The task is to find the biaxial strain in the (10-10) plane at which HfFe6Ge6 (P6/mmm) has a maximum atomic spin moment of 1.395 μB, to within 0.010 μB. The calculations use BLYP in SIESTA. The crystal structures were relaxed beforehand with a different method, PBEsol. Our choice is restricted to -2.4, -1.6, -0.8 and 0 %, because these are the only settings at which a run can be done.

The starting run at -0.8 % comes out at 1.521 μB. We are above the target and need a second point to find the direction. At -1.6 % the result is 1.442 μB. A linear estimate from the last two runs puts the target near -2.08 %. We run at -2.4 %, the closest available setting, and get 1.396 μB. That is within the tolerance, and the search ends here.